My aim was a crystal with an effective hole mass of 0.972 mₑ, within 0.100 mₑ, chosen from 10 crystals that contain chlorine. I calculated each candidate's effective hole mass in turn with PBE in CP2K. The atomic positions and cells had been relaxed with rev-vdW-DF2 before I ran these calculations.

I started from earlier calculations, which provide the band gap of every candidate, as listed below.

| candidate | structure | band gap (eV) |
|---|---|---|
| Co2I3Cl3 | Amm2 | 0.570 |
| Cr2I3Cl3 | Amm2 | 0.919 |
| AgSbNCl | R3m | 0.359 |
| LaAgNCl | R3m | 1.584 |
| HfCdCl6 | R-3m | 3.774 |
| Ga2PCl | P-6m2 | 0.800 |
| Ni2BrCl3 | C2/m | 0.891 |
| In2PCl | P-6m2 | 0.643 |
| TiCdCl6 | R-3m | 1.833 |
| Al2PCl | P-6m2 | 0.787 |

To pick the next candidate, I leaned on a pattern seen in earlier results for crystals that contain chlorine: where the band gap is larger, the effective hole mass is mostly larger as well.

I started with Al2PCl, which gives 0.802 mₑ.

Since the value is too low, I chose Cr2I3Cl3, with a band gap of 0.919 eV, which is larger. The result is 1.668 mₑ.

The result is above the target, so I picked Ga2PCl, whose band gap is smaller at 0.800 eV. It gives 1.013 mₑ.

So this is the crystal the search was meant to find.